We ask which of 15 crystals that contain germanium has an effective electron mass of 0.355 mₑ, within 0.020 mₑ, and calculate the effective electron mass one candidate at a time with HSE06 in the unnamed plane-wave code. Previous calculations supply the band gap for each candidate, listed here.

```
candidate     structure  band gap (eV)
Mg2GeSnS6            R3          2.083
GeS2              I-42d          3.785
Zn3SiGe2P6           C2          1.126
Si2Ge3SnN8           Pm          3.786
GeC         zinc blende          2.384
SrCaGe2O6        P4/mmm          2.441
Cd2Ge2As3P           C2          0.743
Ga4GeSb2Se        I-42m          0.633
Ge5SnN8              Pm          3.106
SiGe4SnN8            Pm          3.448
FeAg2GeSe4       Pmn2_1          1.135
Si3Ge2SnN8           Pm          4.123
Cu2HgGeTe4        I-42m          0.433
GeSe2             I-42d          2.648
ZnGeP2            P-4m2          0.920
```

Earlier results for crystals that contain germanium show that those with a larger band gap mostly have a larger effective electron mass. This guides the choice of candidates.

We begin with Cd2Ge2As3P, which gives 0.052 mₑ.

The result falls short of the target. We therefore pick SrCaGe2O6, whose band gap is larger at 2.441 eV, and obtain 0.220 mₑ.

From a linear estimate, the target lies at a band gap of about 3.805 eV. Among the candidates left, Si2Ge3SnN8 is closest with 3.786 eV, giving 0.326 mₑ.

Since the value lies below the target, we choose a larger band gap and calculate Si3Ge2SnN8 (4.123 eV), which gives 0.366 mₑ.

This crystal is the one the search looks for, so it ends here.